Adjusting pressure to obtain a given lattice parameter a for ScSb (rock salt)

Aim: the pressure that brings the lattice parameter a of ScSb (rock salt) to 5.804 Å, within 0.007 Å. Method: r2SCAN in the unnamed plane-wave code. The set of settings I can compute is fixed to 0, 1.5, 3 and 6 GPa, and no other setting can be checked.

I start at 0 GPa. The result is 5.883 Å.

So far the value is too high. It is known that pressure usually shortens the lattice parameters. I therefore choose 3 GPa as the next setting and obtain 5.806 Å. With this the target is met, and I close the search after two runs.